Task: find which of 12 crystals of two elements has a maximum zone-centre phonon frequency without LO shift of 224 cm⁻¹, within 20 cm⁻¹. Maximum zone-centre phonon frequency without LO shift is calculated one candidate at a time with PBEsol in the unnamed plane-wave code.

Earlier calculations give the volume per atom for each candidate:

| candidate | volume per atom (Å³) |
|---|---|
| TaIr5 (C2/m) | 14.512 |
| Si3C (R3m) | 14.187 |
| V2C (Fd-3m) | 10.729 |
| In2Cu (P4/mmm) | 20.723 |
| TaW7 (Cmmm) | 15.886 |
| AlW2 (Fmmm) | 15.345 |
| In2O3 (R-3c) | 12.751 |
| Cu2Mo (P6/mmm) | 12.592 |
| BaSe3 (P-42_1m) | 26.924 |
| ScP (P6_3/mmc) | 18.439 |
| AgMo3 (Cmmm) | 15.637 |
| SiO2 (P2_1/c) | 13.018 |

For crystals of two elements, earlier results link a larger volume per atom to a lower maximum zone-centre phonon frequency without LO shift in most cases. This trend guides which candidate comes next. Candidate one, AgMo3, yields 254 cm⁻¹. The result is above target. Next is TaW7, with a larger volume per atom of 15.886 Å³, giving 220 cm⁻¹. The result lies within the tolerance, so the search stops at this crystal.